## Matching a target mean nearest-neighbour distance within crystals that contain carbon

We screen 11 crystals that contain carbon for a mean nearest-neighbour distance of 2.08 Å, allowing 0.01 Å, with sequential PET-OMAD-S calculations in UPET.

For every candidate, the mean atomic mass is already known and appears in the table below.

```
candidate   structure  mean atomic mass (u)
HfWSiC            R3m                 100.6
Si3Ge3C2           Cm                  40.8
Y3SnC           Pm-3m                  79.5
HfTiC2           R-3m                  62.6
Ta3Nb2C5          R3m                  78.9
Ta6AlSnC4       P-6m2                 106.6
Ta3Nb3C4N2         Pm                  74.8
Ta3WC4           C2/m                  96.8
Si3Ge2SnC2       Cmm2                  46.5
TaV3C4           Cmmm                  47.7
Ta4BC          P4/mcc                 124.4
```

For crystals that contain carbon, a higher mean atomic mass mostly goes with a larger mean nearest-neighbour distance in earlier results. We use this trend to choose the next candidate. The first candidate is Ta4BC, whose mean nearest-neighbour distance comes out at 2.40 Å. The value exceeds the target. We therefore choose Ta3Nb3C4N2, whose mean atomic mass is lower at 74.8 u, and obtain 2.11 Å. A straight line through the last two results puts the target at a mean atomic mass of about 69.7 u. Of the remaining candidates, HfTiC2 comes closest (62.6 u) and gives 2.21 Å. Against expectation, the result for HfTiC2 is further from the target, so the mean atomic mass gives only partial guidance. We keep searching. To bring the value down, we move to Si3Ge3C2, which has a lower mean atomic mass (40.8 u). Its result is 1.98 Å. From a straight line through the two most recent results, the target corresponds to a mean atomic mass of about 50.3 u. The closest remaining crystal is TaV3C4 (47.7 u), with a result of 2.08 Å. With this result inside the tolerance, the search identifies this crystal and concludes after five runs.